The question is at what biaxial strain in the (0001) plane the volume per atom of YNbBe2Si2 (P-3m1) equals 14.28 Å³, give or take 0.04 Å³. Each run is a PBEsol calculation in GPAW. The available settings are -2, -1, 0, +1 and +2 %, and no others.

Run one is at 0 % and yields 14.64 Å³. We are too high at the moment. Since stretching a crystal usually gives it more volume, −1 % is the sensible next step. It comes out at 14.44 Å³.

Drawing a straight line through the last two results gives roughly −1.8 %. The nearest setting we can use is −2 %, and it gives 14.26 Å³. Good enough. The search is finished.